## Tuning the mean nearest-neighbour distance of RbYTeO (Pmm2) by biaxial strain in the (001) plane

The question here is the biaxial strain in the (001) plane at which the mean nearest-neighbour distance of RbYTeO (Pmm2) comes to 2.566 Å, within 0.001 Å. It is answered by calculations with PBE in CP2K. Calculations can be done at -2.25, -1.5, -0.75 and 0 % and at no other setting.

The first run, at 0 %, gives 2.573 Å.

It is known that stretching a crystal usually moves its atoms apart. With the current value too high, the search continues at −0.75 %, which yields 2.570 Å.

A straight line through the two latest results crosses the target near −1.75 %. The closest available setting is −1.5 %, and it yields 2.566 Å.

This is within the tolerance, and the search ends.